We set out to find which biaxial strain in the (11-20) plane gives MgZn2CdO4 (P3m1) a band gap of 0.421 eV, within 0.005 eV, by calculating with WC in SIESTA 5.4.2. The crystal structures had already been relaxed with PBE before these calculations were made. The calculations can only be run at a fixed set of settings, however: 0, +0.75, +1.5 and +2.25 %.

Starting at 0 %, we obtain 0.490 eV. The search began at an extreme setting, and the result came out too high. That leaves settings on one side only. Trying +1.5 % next gives 0.421 eV. This falls within the tolerance of the target, and the search ends after two runs.